This search looks among 16 crystals of space group C2 for a minimum direct gap of 5.806 eV, within 0.200 eV, calculating one candidate at a time with HSE06@PBE in GPAW. Structures used here come from an earlier relaxation with r2SCAN.

For every candidate, the mean atomic mass is known in advance:

```
candidate	mean atomic mass (u)
Sn4Se7S	88.31
ZrSnO4	45.66
GeSnO4	42.56
Si4Se7S	58.10
ZnGa4CdSe8	77.75
Ge4Se7S	72.95
Si3C2O10	17.88
La2TaNbO8	56.64
Cs2AlGaS4	61.35
MgAlInTe2S2	69.35
KLiNb2O6	32.78
ZnAl4CdSe8	65.53
Al8Sb4As3P	59.91
Si3Sn3N8	39.46
Zr3Si3N8	33.57
HfWO5	63.19
```

In earlier results for crystals of space group C2, crystals with a higher mean atomic mass mostly show a smaller minimum direct gap, and the candidates are chosen accordingly.

The search begins with Si4Se7S, which gives 3.523 eV.

Too low. Next comes KLiNb2O6, whose mean atomic mass is lower at 32.78 u, and it gives 5.687 eV.

The target of 5.806 eV is met by KLiNb2O6, with 5.687 eV, after two runs.